Target: a minimum direct gap of 0.81 eV, within 0.07 eV. Candidates: 9 crystals of space group I-42m. Method: LDA in CP2K 2026.2, one crystal per run. Keep in mind that the geometries come from an earlier relaxation with PBEsol. Each candidate's mean atomic mass is known beforehand and appears in the table below.

```json
[
  {"candidate": "LaScAl2O6", "mean atomic mass (u)": 33.4},
  {"candidate": "KLaTi2O6", "mean atomic mass (u)": 37.0},
  {"candidate": "RbYSn2O6", "mean atomic mass (u)": 50.8},
  {"candidate": "KYSn2O6", "mean atomic mass (u)": 46.1},
  {"candidate": "LaYAl2O6", "mean atomic mass (u)": 37.8},
  {"candidate": "LaAl2BiO6", "mean atomic mass (u)": 49.8},
  {"candidate": "NaLaTi2O6", "mean atomic mass (u)": 35.4},
  {"candidate": "CsYSn2O6", "mean atomic mass (u)": 55.5},
  {"candidate": "ScAl2BiO6", "mean atomic mass (u)": 40.4}
]
```

Earlier results for crystals of space group I-42m show that those with a higher mean atomic mass mostly have a smaller minimum direct gap. We use this to guide the choice of the next candidate.

1. The calculation for ScAl2BiO6, our first candidate, returns 2.34 eV.
2. That is above the target, so the next candidate should have a higher mean atomic mass: CsYSn2O6, whose mean atomic mass is 55.5 u. It gives 0.80 eV.

This crystal meets the target of 0.81 eV within the tolerance, so it is the one we were looking for, found after two runs.